Control of the mean nearest-neighbour distance of HfB2 (P6/mmm) by the pressure

Calculations with PBEsol in Quantum ESPRESSO locate the pressure at which the mean nearest-neighbour distance of HfB2 (P6/mmm) comes to 2.0108 Å, accepting a deviation of 0.0020 Å. We compute this quantity only at 0, 4, 8, 12 and 16 GPa.

Starting at 0 GPa, we obtain a value of 2.0370 Å.
So far the value is too high. The known trend that pressure usually brings the atoms closer together points toward 8 GPa, and the run there produces 2.0182 Å.
From a linear estimate, the target lies at about 11.1 GPa. The nearest setting we can use is 12 GPa, and it yields 2.0095 Å.
This run satisfies the tolerance and completes the search.